Goal: the biaxial strain in the (11-20) plane at which the mean nearest-neighbour distance of GeSiC2 (R3m) reaches 1.7231 Å, within 0.0020 Å. Calculations with PBEsol in Quantum ESPRESSO 7.5 answer this. The available settings are limited to -3.6, -2.4, -1.2 and 0 %.

The first result, at 0 %, is 1.7638 Å. The value so far is too high. Since stretching a crystal usually moves its atoms apart, the next run used −2.4 %, which gave 1.7369 Å. A straight line through the last two runs reaches the target at about −3.6 %. The nearest available setting, −3.6 %, gives 1.7240 Å. This is close enough to the target, and the search ends after three runs.